To find the biaxial strain in the (100) plane that brings the density of CrFeNiPt (Pmm2) to 11.44 g/cm³ (within 0.02 g/cm³), I ran a series of MACE-MPA-0 calculations with MACE 0.3.16. The choice is limited to -0.75, 0, +0.75 and +1.5 %, so any answer has to be one of those.

Starting at 0 %, the run gives 11.67 g/cm³.

The value so far is too high. Since stretching a crystal usually lowers its density, the next setting to try is +1.5 %, and that gives 11.44 g/cm³. That meets the target within the tolerance, and the search ends here.